This brief seeks the biaxial strain in its plane that brings the minimum direct gap of GeBiSbTe4 (single layer) to 0.515 eV within 0.007 eV, using PBE in FLEUR MaX-R8.1. Only the following settings can be calculated: 0, +0.5, +1 and +2 %.

At 0 %, the first result is 0.580 eV. The first run used a setting at one end of the available range, and its value was too high. Only settings on one side therefore remain, and the next is +0.5 %, which gives 0.546 eV. The straight line through the two most recent runs meets the target at about +0.96 %. At +1 %, the nearest setting, the result is 0.512 eV. That meets the target of 0.515 eV within the tolerance, and the search stops after three runs.